This search looks for the biaxial strain in the (100) plane at which the volume per atom of Cu2CN2 (I4/mmm) comes to 11.96 Å³, within 0.01 Å³, using PBEsol in GPAW 26.7.0. Our setup supports runs at -2.25, -1.5, -0.75 and 0 % only.

We start at -2.25 % and obtain 11.76 Å³.
The value so far is too low. Since stretching a crystal usually gives it more volume, the search moves to -0.75 %, which gives 11.90 Å³.
From a linear estimate on the last two points, the target lies at about -0.11 %. The run at the nearest setting, 0 %, gives 11.96 Å³.
This value falls within the tolerance, and the search concludes.

For reference, the following table lists the runs described above in chronological order.

```
strain (%)  volume per atom (Å³)
-2.25                      11.76
-0.75                      11.90
0                          11.96
```